This experiment searches 11 point defects in crystals that contain tungsten for a change in volume per atom of 1.7 %, allowing 0.2 % either way. Each candidate is calculated separately with PBE+D3(BJ), using VASP.

For each candidate, the table lists the distance to the site's neighbours obtained in earlier calculations.

```
candidate,crystal structure,defect,mean distance to neighbours (Å)
W2Mo2Te3Se5,P3m1,"Nb-doped, cell of 36 atoms",2.657
WMoSeS3,P3m1,3.7% Bi,2.829
TaW2MoSe8,P3m1,25% Bi,2.922
HfTaW2Se8,P-6m2,12.5% P,2.641
W4Te3Se5,P3m1,20% I,2.839
W3MoSe7S,P3m1,"Re-doped, cell of 36 atoms",2.524
TaWSe2S2,P3m1,"N-doped, cell of 24 atoms",2.017
W3MoTe2Se6,P3m1,"As-doped, cell of 48 atoms",2.565
VW3Se4S4,P-6m2,8.33% I,2.748
NbW3S8,Pmm2,"P-doped, cell of 24 atoms",2.428
W3MoSe4S4,P3m1,"Bi-doped, cell of 36 atoms",2.887
```

Earlier results for point defects in crystals that contain tungsten show that those with a larger distance to the site's neighbours mostly have a larger change in volume per atom. This guides the choice of the next candidate.

We start with Nb-doped W2Mo2Te3Se5. Its change in volume per atom comes out as 0.3 %. Because the last result falls short of the target, W4Te3Se5 with 20% I is taken next for its larger distance to the site's neighbours of 2.839 Å. Its result is 3.5 %. From the last two points, a straight line suggests a distance to the site's neighbours of about 2.737 Å. Among those left, VW3Se4S4 with 8.33% I is closest at 2.748 Å. Its result is 0.6 %. A straight line through the last two results puts the target at a distance to the site's neighbours of about 2.783 Å. Of the remaining candidates, WMoSeS3 with 3.7% Bi comes nearest (2.829 Å), and it gives 1.8 %. The result matches the target of 1.7 % within the tolerance, and this crystal is the one sought. The search ends after four runs.